**Finding a crystal with the right band gap among crystals that contain sulfur**

Among 11 crystals that contain sulfur, which one has a band gap of 0.419 eV, within 0.050 eV? We calculate the band gap one candidate at a time with r2SCAN+D4 in the unnamed plane-wave code. All crystal structures had been relaxed with PBE+D3(BJ) before these calculations were run.

For every candidate the mean atomic mass is already known, and here it is:

```
candidate   structure  mean atomic mass (u)
GaTlSeS         P-6m2                  96.3
In6Se5S            Cm                  93.0
GaAuSeS         P-6m2                  94.4
Ga4TeS3          P3m1                  62.8
BiSb3Te3S3        R3m                 105.3
GaAgSeS         P-6m2                  72.2
Sb4Te2SeS3         Pm                  91.7
Ga8Se7S            Cm                  71.4
In8Se7S            Cm                  94.0
CdS5           Pmn2_1                  45.5
Sb2S3            C2/m                  67.9
```

Earlier results for crystals that contain sulfur show that a higher mean atomic mass mostly goes with a smaller band gap, and we use that to pick the next candidate.

Our first pick is Ga8Se7S. It comes out at 1.339 eV.

The value lies above the target. A crystal with a higher mean atomic mass should help, so BiSb3Te3S3 (105.3 u) is next, giving 0.440 eV.

With that result, close to 0.419 eV, this crystal is the one the search was looking for.